Which of the crystals of space group Pa-3 has the wanted volume per atom

Here we look for a crystal among 11 crystals of space group Pa-3 with a volume per atom of 22.36 Å³, within 0.40 Å³, calculating the volume per atom with PBEsol in Quantum ESPRESSO candidate by candidate.

The table below gives the known mean atomic mass for each candidate.

```
candidate,mean atomic mass (u)
IrS2,85
GeO2,35
SiO2,20
CdO2,48
CoSe2,72
PbO2,80
SiP2,30
PtSb2,146
SiAs2,59
MoP2,53
SnO2,50
```

As a guide, earlier results show that crystals of space group Pa-3 with a higher mean atomic mass mostly have a larger volume per atom.

Starting with MoP2, the calculation gives 17.22 Å³.

Too low. Moving to a higher mean atomic mass, the next choice is IrS2 (85 u), which yields 15.21 Å³.

This does not follow the rule of thumb: IrS2 moves away from the target. Other factors besides the mean atomic mass play a part, so more candidates are tried. Since the result is below the target, a crystal with a higher mean atomic mass comes next. PtSb2, at 146 u, gives 22.44 Å³.

The result falls within the tolerance, so this crystal is the answer and no more candidates need checking.